Using r2SCAN in VASP 6.6.1, the effective hole mass was computed candidate by candidate to find, among 11 crystals of four elements, one at 0.12 mₑ within 0.03 mₑ. Values of the minimum direct gap from earlier calculations were available for all candidates and are given below.

```
candidate     structure  minimum direct gap (eV)
ZnSnAsP      I2_12_12_1                     0.76
AlGa2In3As6          Cm                     0.47
Al4SeC2S            I-4                     1.87
Li2MgSnS4            Pc                     3.08
AlInCu2Se4        P-3m1                     1.16
YSc2AlN4         P4/mmm                     0.60
Ca2SiSnP4           I-4                     2.19
La2ScAl3O9         Cmmm                     2.88
AlAuPt2F12          P-1                     1.15
Mg4CdSe2S3          R3m                     2.77
ScNbPb2O6          Amm2                     3.17
```

Earlier results for crystals of four elements showed that those with a larger minimum direct gap mostly had a larger effective hole mass. This trend guided the choice of candidates.

The search started with AlAuPt2F12 and obtained 3.68 mₑ. As the result was too high, AlGa2In3As6 followed, with a smaller minimum direct gap of 0.47 eV. It gave 0.10 mₑ. The result met the target of 0.12 mₑ within the tolerance, and this crystal was taken as the one sought.